For MgNi3C (Pm-3m), the biaxial strain in the (001) plane is varied until the density is 6.632 g/cm³ within 0.020 g/cm³. All runs use PBEsol in CP2K. Calculations can be run at -3, -2, -1 and 0 % only.

First run at 0 %: 6.493 g/cm³.

So far the result is too low, and because stretching a crystal usually lowers its density, the search moves to -2 %: 6.671 g/cm³.

Since the target falls between the results at -2 % and 0 %, the next run is at -1 %: 6.582 g/cm³.

No setting meets the tolerance. The target of 6.632 g/cm³ lies between the results for the neighbouring settings -2 % and -1 %, but neither is close enough. The closer is -2 %, with 6.671 g/cm³. A straight line between the two reaches the target at about -1.6 %.